The aim here is to find the strain along [001] under uniaxial stress at which TiN (rock salt) has a density of 5.30 g/cm³, give or take 0.01 g/cm³. Each run uses MACE-MPA-0 in MACE. For this, the options are 0, +1.2, +2.4 and +3.6 %, with nothing outside that list.

At 0 %, the first result is 5.39 g/cm³.

The value so far is too high. Since stretching a crystal usually lowers its density, the next run uses +2.4 %, which gives 5.30 g/cm³.

At +2.4 % the result is 5.30 g/cm³, which meets the target of 5.30 g/cm³. That took two runs.